Search over biaxial strain in the (001) plane for a wanted basal-plane Drude plasma energy of Pt (fcc)

The biaxial strain in the (001) plane at which the basal-plane Drude plasma energy of Pt (fcc) reaches 8.670 eV, within 0.020 eV, was determined by calculations with PBE in Quantum ESPRESSO. The settings at which runs are possible are limited to -3, -1.5, +1.5 and +3 %.

First, a run at −3 % was made, giving 8.832 eV. Since the first run already used an extreme setting and its value came out too high, the search could only continue in one direction. The next run was made at +1.5 %, which gave 8.438 eV.

By a linear estimate through the last two runs, about −1.1 % would be needed. At −1.5 %, the nearest setting available, 8.667 eV was obtained. The tolerance is met by this value, so the search was concluded.